Among 12 point defects in crystals that contain arsenic, we want one whose change in volume per atom comes to 1.4 %, within 0.1 %. The calculations use PBE in VASP, one candidate at a time. Earlier calculations give us the distance to the site's neighbours of every candidate, listed here:

```
candidate   crystal structure                                             defect  mean distance to neighbours (Å)
TiAs                 P6_3/mmc                         Sn-doped, cell of 32 atoms                             2.79
AlCuAsBr           I2_12_12_1  12.5% Pb, −1.6% biaxial strain in the (001) plane                             3.04
AlInSbAs                 Pmm2                         Hg-doped, cell of 32 atoms                             2.75
Ga2InSb2As               P3m1                         Te-doped, cell of 24 atoms                             2.88
B2AsN                   P-4m2                          S-doped, cell of 32 atoms                             1.94
AlTlAsP                  Pmm2                         Si-doped, cell of 32 atoms                             2.53
GaIn2Sb2As               P3m1                         Al-doped, cell of 24 atoms                             2.61
In2AsP                  P-4m2                         Sb-doped, cell of 32 atoms                             2.80
Ga3In3As5P               P3m1                                              20% C                             2.29
Ga4Sb3As                  R3m                         Si-doped, cell of 32 atoms                             2.47
Tl2SnAs2S6                P-3                         Cd-doped, cell of 33 atoms                             2.57
Al5GaAsP5                  Cm                                            6.67% S                             2.45
```

For point defects in crystals that contain arsenic, a larger distance to the site's neighbours mostly goes with a larger change in volume per atom, as earlier results show. That helps us decide which candidate to try.

1. Our first candidate, Al-doped GaIn2Sb2As, gives −1.8 %.
2. The value is below the target. We move to a larger distance to the site's neighbours and pick Sb-doped In2AsP, with 2.80 Å, which gives 1.4 %.

So the answer is Sb-doped In2AsP, with a value of 1.4 %. That took two runs in all.